# Finding a crystal with a given maximum zone-centre phonon frequency without LO shift among crystals of space group P4/nmm that contain oxygen

Here is a search problem. Which of these 12 crystals of space group P4/nmm that contain oxygen has a maximum zone-centre phonon frequency without LO shift of 333.5 cm⁻¹ to within 30.0 cm⁻¹? We answer it with VASP at the PBEsol level, one candidate after another. Here is the mean nearest-neighbour distance of each candidate, taken from earlier calculations.

```
candidate    mean nearest-neighbour distance (Å)
ZrSO                                       2.357
Na2InH4ClO4                                1.410
LaCuSeO                                    2.420
NaLiO                                      2.116
LaIO                                       2.731
NbAsO5                                     1.722
CaCeSbO                                    2.721
WMoO6                                      1.815
NaAgO                                      2.356
NbPO5                                      1.603
LaCuSO                                     2.360
RbNaO                                      2.341
```

Earlier results for crystals of space group P4/nmm that contain oxygen show that those with a larger mean nearest-neighbour distance mostly have a lower maximum zone-centre phonon frequency without LO shift. We use this to guide the choice.

The first candidate is NaLiO. Its maximum zone-centre phonon frequency without LO shift comes out as 589.0 cm⁻¹.

Since the result exceeds the target, the next candidate has a larger mean nearest-neighbour distance. This is RbNaO (2.341 Å), which gives 433.5 cm⁻¹.

Drawing a straight line through the last two points, we expect the target near a mean nearest-neighbour distance of 2.486 Å. The closest candidate left is LaCuSeO, at 2.420 Å. Its result is 437.1 cm⁻¹.

Contrary to what we expected, LaCuSeO is further from the target. Clearly, more than the mean nearest-neighbour distance matters. Since the result exceeds the target, the next candidate has a larger mean nearest-neighbour distance. This is CaCeSbO (2.721 Å), which gives 330.1 cm⁻¹.

So this crystal is the one we were looking for.